This section asks which of 8 crystals of space group I4mm that contain bromine reaches a lattice parameter a of 7.777 Å, to within 0.030 Å. Candidates are calculated one by one with LDA in the unnamed plane-wave code. Each candidate's mean atomic mass is already available. The values are given below.

| candidate | mean atomic mass (u) |
|---|---|
| Cs2SnI5Br | 122.10 |
| Cs2GeI5Br | 116.98 |
| Rb2TeBrCl5 | 61.74 |
| Cs2TiI5Br | 114.23 |
| Cs2TiBrCl5 | 63.43 |
| Rb2TeBr5Cl | 81.50 |
| Cs2TiIBrCl4 | 73.59 |
| Cs2ZrI5Br | 119.05 |

For crystals of space group I4mm that contain bromine, earlier results link mean atomic mass and lattice parameter a. Those with a higher mean atomic mass mostly have a larger lattice parameter a. This relation guides the choice.

Beginning with Cs2TiBrCl5, the calculated lattice parameter a is 7.080 Å.

A result that is too low calls for a higher mean atomic mass. The candidate Cs2TiI5Br has 114.23 u. It yields 7.783 Å.

Cs2TiI5Br meets the target of 7.777 Å with 7.783 Å. The search ends after two runs.